At which share of Si replaced by Sn does the band gap of SiO2 (rutile) reach 3.54 eV, within 0.20 eV? We answer this with PBEsol calculations in VASP 6.6.1. We can only run the calculation at 0, 25, 50 and 75 %. No other settings are available.

At 75 %, the first run gives 1.39 eV. We started at an extreme setting. The value there is too low. This leaves settings on one side only. Next comes 25 %, with a result of 3.52 eV. That is within the tolerance, so the search stops here.